## Which value of the pressure gives Ge4Te2SeS (Pm) the required density

Let us find the pressure at which Ge4Te2SeS (Pm) reaches a density of 5.946 g/cm³, to within 0.040 g/cm³. We try settings one at a time, calculating each with Quantum ESPRESSO 7.5 at the rev-vdW-DF2 level. The available settings are limited to 0, 1.5, 3 and 4.5 GPa.

We start at 4.5 GPa. The result is 6.083 g/cm³. With the result too high, we use a piece of physics: pressure raises the density. That puts the next setting at 1.5 GPa, and the calculation gives 5.643 g/cm³. A linear estimate from the last two runs puts the target at roughly 3.6 GPa. The nearest setting we can use is 3 GPa, which gives 5.860 g/cm³. The target of 5.946 g/cm³ lies between the results for 3 GPa and 4.5 GPa, which are neighbours among the available settings, but neither result is within the tolerance. The closest is 3 GPa, with 5.860 g/cm³. A straight line between the two results would reach the target at about 3.6 GPa.